For Sc2GaIn3N6 (Cm), we searched for the biaxial strain in the (001) plane at which the minimum direct gap equals 1.26 eV to within 0.02 eV, using PBEsol as implemented in Quantum ESPRESSO. Runs could be performed only at -2.4, -1.2, 0, +1.2 and +2.4 %.

The first run, at 0 %, gives 1.40 eV. Because the value is too high and one run gives no direction, we made a second run at +2.4 %. This yields 1.11 eV. A straight line through the last two runs reaches the target at about +1.2 %. The nearest available setting is +1.2 %, which gives 1.26 eV. This is within the tolerance of the target, and the search ends here.

Each run mentioned in the text appears in the table below, arranged in the order of calculation.

\begin{tabular}{lr}
\hline
strain (\%) & minimum direct gap (eV) \\
\hline
0 & 1.40 \\
2.4 & 1.11 \\
1.2 & 1.26 \\
\hline
\end{tabular}